## Selecting a crystal with a target formation energy from crystals that contain cadmium

To identify a crystal with a formation energy of −1.18 eV/atom (tolerance 0.06 eV/atom) among 13 crystals that contain cadmium, MACE-MPA-0+D3(BJ) calculations were run in MACE for one candidate at a time.

The following table gives the mean atomic mass of each candidate, which was available beforehand.

```
candidate      structure  mean atomic mass (u)
Cd4HgTe5            Imm2                 128.8
CaMg2ZnCd2Se6         Cm                  71.1
Sr3Nb2CdO9         P-3m1                  47.0
MgZnCdO3              Cm                  41.7
ZnCdBi4O12            Pm                  67.0
CdCu2SnO4           C2/m                  52.8
ZnCdHg2Te4          Pmm2                 136.2
MgZnCd2Se4            Pc                  78.8
MgZnCdO3          Cmc2_1                  41.7
ZnCd2Te2S           P3m1                  96.2
Zn3Cd2HgSe6         P3m1                  91.3
ZnCdSe2           P6_3mc                  83.9
Zn3Cd5S8              Cm                  63.4
```

Earlier results for crystals that contain cadmium had shown a tendency for those with a higher mean atomic mass to have a higher formation energy as well, and the search made use of this.

For Zn3Cd5S8, the first crystal calculated, the result was −0.74 eV/atom. The next candidate, Sr3Nb2CdO9, was chosen for its lower mean atomic mass of 47.0 u, because the previous value was too high. It gave −2.79 eV/atom. Since the value fell short of the target, the next candidate had a higher mean atomic mass. This was CdCu2SnO4 (52.8 u), which gave −1.17 eV/atom. This crystal was therefore the one sought, and the search ended.